The aim is to find the strain along [001] under uniaxial stress giving BaFe2As2 (I4/mmm) a volume per atom of 18.902 Å³, accurate to 0.010 Å³. Each run is a PBEsol calculation in the unnamed code. Any answer must be taken from the settings that can actually be run, which are -1.6, -0.8, 0, +0.8 and +1.6 %.

We start at 0 %, which gives 18.797 Å³. The current value is too low. It is known that stretching a crystal usually gives it more volume, so +0.8 % is the sensible next step. The run at +0.8 % gives 18.852 Å³. A linear estimate from the last two runs gives about +1.53 %. The nearest setting we can use is +1.6 %, and it yields 18.905 Å³. That is close enough to the target of 18.902 Å³, and the search stops after three runs.